The biaxial strain in the (001) plane is sought at which Cu2B2SeS3 (C2) has a band gap of 2.17 eV within 0.01 eV. Each run is an mBJ calculation in VASP. The structures used here are those relaxed with r2SCAN. Calculations are available only at -2, -1, 0, +1 and +2 %.

The search begins at 0 %, giving 2.15 eV.

The result falls short of the target, and one run cannot show the way, so a run at −2 % follows. It yields 2.09 eV.

By a straight line through the last two results, the target lies at about +0.7 %. Run at the nearest setting, +1 %: 2.17 eV.

The target 2.17 eV is met within the tolerance, which ends the search after three runs.